The elastic constant C11 is calculated with RPBE in SIESTA 5.4.2 for one candidate at a time, until one of 12 crystals of three elements gives 356 GPa within 20 GPa.

The formation energy of each candidate is known from earlier calculations and is listed below.

```
candidate          formation energy (eV/atom)
TiMoN2 (P-3m1)                          -1.03
HfNbC2 (P4/mmm)                         -0.82
ScAlO3 (R3c)                            -3.10
SiGe2Sn (P-4m2)                          0.08
Li3GaIn (R3m)                           -0.29
Lu2Mg9Sc (P-3m1)                        -0.02
Ge2SnPb (P-4m2)                          0.13
HfNbCl6 (Fm-3m)                         -1.40
MgGeN2 (P3m1)                           -0.31
TiAlRu2 (Heusler)                       -0.74
ScInO3 (R32)                            -2.40
NbGe2Sn (P-4m2)                          0.53
```

Among crystals of three elements, a higher formation energy has mostly been found together with a lower elastic constant C11 in earlier calculations, and the search is guided accordingly.

The search starts with Ge2SnPb, for which 67 GPa is obtained.

The result is too low. HfNbCl6, whose formation energy is lower at -1.40 eV/atom, follows and gives 129 GPa.

This is too low, so a crystal with a lower formation energy is taken next: ScAlO3, with -3.10 eV/atom. It gives 351 GPa.

This crystal is therefore the one that was sought, and the search ends.